Using PET-OMAD-S+D3(BJ) in UPET, we search for the biaxial strain in the (001) plane at which Al5GaAs2P4 (Cm) has a volume per atom of 21.1 Å³, to within 0.1 Å³. Calculations are available only at -2, -1, 0, +1 and +2 %.

We begin at 0 %, which gives 20.6 Å³.

It is known that stretching a crystal usually gives it more volume. As the result was too low, the search moved to +2 % and obtained 21.1 Å³. This value falls within the tolerance, and no further runs are needed.